The question is which of 14 crystals of space group I4/m has a Sommerfeld coefficient of 5.39 mJ/(K²·mol of atoms), within 0.40 mJ/(K²·mol of atoms). The Sommerfeld coefficient is calculated for one candidate at a time with PBEsol+DMFT in w2dynamics. All structures were relaxed with r2SCAN before these calculations were carried out. DMFT describes the paramagnet at 600 K.

Values of quasiparticle mass enhancement known from earlier calculations are listed below for each candidate:

| candidate | mass enhancement |
|---|---|
| CoPt4 | 2.82 |
| AlNi4 | 1.70 |
| Ru4W | 1.17 |
| V4N5 | 1.28 |
| CrNi4 | 1.77 |
| Ta4Nb | 1.02 |
| Nb4N5 | 1.07 |
| Co2NiPt12 | 2.48 |
| Ca2LiRuO6 | 1.35 |
| Ti5S4 | 1.24 |
| V5S4 | 1.32 |
| Sr2ZrNbO6 | 1.34 |
| NiPt4 | 1.34 |
| Sr2LiRuO6 | 1.25 |

For crystals of space group I4/m, earlier results show that a larger quasiparticle mass enhancement mostly goes with a larger Sommerfeld coefficient. This was used to guide the choice. The search begins with V5S4. Its Sommerfeld coefficient comes out as 2.10 mJ/(K²·mol of atoms). To bring the result up, CrNi4 was tried, having a larger quasiparticle mass enhancement of 1.77. It gives 5.32 mJ/(K²·mol of atoms). The search therefore stops here, since this is the crystal that was sought.